On locating a prescribed volume per atom among crystals of three elements

Among 16 crystals of three elements, a crystal is sought whose volume per atom is 23.38 Å³, to within 0.60 Å³. For this purpose the volume per atom is calculated candidate by candidate with PBE+D3(BJ) using GPAW 26.7.0. The following table gives the mean atomic mass of the candidates, which is available before any calculation is made.

| candidate | mean atomic mass (u) |
|---|---|
| Bi2TeSe2 (C2/m) | 140.7 |
| PTeBr (P-6m2) | 79.5 |
| PtSnTe4 (P2/m) | 137.4 |
| Ta4RuS8 (P-3m1) | 83.2 |
| Ge2Se3S (P-3m1) | 69.0 |
| Cr4Te3Se (P4mm) | 83.7 |
| AuHO (Aem2) | 71.3 |
| Sb4Te3Se3 (P2/m) | 110.7 |
| W2SeS3 (Pmm2) | 90.5 |
| LaAlO3 (cubic perovskite) | 42.8 |
| Sn3Se4S2 (R3) | 81.8 |
| ScGaCl6 (R3) | 40.9 |
| GePbP2 (P3m1) | 85.4 |
| VAsO5 (P-1) | 29.4 |
| W4Se3S5 (Cm) | 94.4 |
| CaSnO2 (P4mm) | 47.7 |

Earlier results for crystals of three elements show that those with a higher mean atomic mass mostly have a larger volume per atom. This is used to guide the choice of candidates.

As the first candidate, Ge2Se3S is taken. Its volume per atom comes out as 21.52 Å³. The value is too low. The next candidate is therefore PTeBr, whose mean atomic mass is higher, at 79.5 u, and for which 23.62 Å³ is obtained. This crystal meets the target of 23.38 Å³ within the tolerance and is thus the one that was sought. The search required two runs.